The question here is at which strain along [0001] under uniaxial stress the density of Mg2TiGeO6 (R3) reaches 4.30 g/cm³, within 0.01 g/cm³. We answer it with MACE-MPA-0 calculations in MACE. The available settings are limited to -1.6, -0.8, 0, +0.8 and +1.6 %.

Starting at 0 %, the result is 4.25 g/cm³. Our current value is too low, and stretching a crystal usually lowers its density. The search therefore moves to -1.6 %, which gives 4.30 g/cm³. That is within the tolerance, so the search ends here.